Search for the strain along a shortest lattice vector under uniaxial stress at which P (single layer) reaches a target electron affinity

Which strain along a shortest lattice vector under uniaxial stress gives P (single layer) an electron affinity of 4.23 eV, within 0.01 eV? This is determined with r2SCAN in GPAW 26.7.0. All calculations used structures relaxed earlier with PBEsol. The settings open to calculation are -0.8, 0, +0.8 and +1.6 %, and no others.

The search starts at 0 %, with a result of 4.20 eV. This is too low, and one run does not show which way to go. A second run at +0.8 % gives 4.17 eV. The last two runs, joined by a straight line, put the target at about -0.80 %. The run at -0.8 %, nearest available, gives 4.23 eV. This meets the target within the tolerance. The search ends after three runs.

The runs, in the order in which they were carried out, are as follows.

```
strain (%)  electron affinity (eV)
0                             4.20
0.8                           4.17
-0.8                          4.23
```